This search uses SevenNet-0 in SevenNet 0.13.0 to find out at which share of Ta replaced by Nb the lattice parameter a of TaSe2 (single layer) comes to 3.4868 Å, within 0.0004 Å. Runs can be done only at 0, 25, 75 and 100 %, and at no other settings.

First up is 75 %, giving 3.4916 Å.

The value is too high so far. One run is not enough to tell which direction helps, so we try 100 % next, which gives 3.4919 Å.

That moved away from the target. Turning to the other side, the run at 25 % gives 3.4869 Å.

Close enough to 3.4868 Å, so no further runs are needed.

Here are all the runs from above, in the order they were carried out.

```json
[
  {"share replaced (%)": 75, "a (Å)": 3.4916},
  {"share replaced (%)": 100, "a (Å)": 3.4919},
  {"share replaced (%)": 25, "a (Å)": 3.4869}
]
```